Using SIESTA 5.4.2 at the WC level, I search 12 crystals that contain gallium for a band gap of 0.951 eV, with a tolerance of 0.090 eV, calculating one candidate at a time. All structures were relaxed with PBE prior to the calculations reported here.

Below, the candidates are listed with their mean atomic mass, which is already known.

| candidate | structure | mean atomic mass (u) |
|---|---|---|
| Ga3PN2 | Cmc2_1 | 44.7 |
| Al2Ga2InP5 | Cm | 46.3 |
| YSc3GaN5 | R3m | 36.4 |
| GaIn3Sb3N | Pmm2 | 99.2 |
| GaIn2As2N | Imm2 | 77.2 |
| YAlGaN3 | P2_1 | 37.9 |
| ZnGaTlO4 | R3m | 57.6 |
| Ga2O3 | C2/m | 37.5 |
| Mn6AlGaC2 | P4/mmm | 45.0 |
| ScAl3Ga2N6 | P3m1 | 29.1 |
| Ba2TaGaO6 | P4/mmm | 62.1 |
| YAl3Ga2N6 | P3m1 | 32.8 |

In earlier results for crystals that contain gallium, candidates with a higher mean atomic mass mostly showed a smaller band gap. I choose the next candidate accordingly. GaIn3Sb3N is calculated first and gives 0.000 eV. Too low. A crystal with a lower mean atomic mass comes next, namely GaIn2As2N at 77.2 u, which gives 0.000 eV. The value lies below the target, so I select ZnGaTlO4, with a lower mean atomic mass of 57.6 u. I find 0.308 eV. With the result below the target, I move to Ga3PN2, whose mean atomic mass of 44.7 u is lower. The calculation gives 1.585 eV. From a linear estimate based on the last two results, I expect the target near a mean atomic mass of 51.1 u. The nearest remaining candidate is Al2Ga2InP5, at 46.3 u, which yields 1.455 eV. I stopped the search once no untried candidate remained with mean atomic mass between 46.3 u and 57.6 u, the range implied by my results and by the search rule. In total I made five runs. The closest I came was Al2Ga2InP5's 1.455 eV.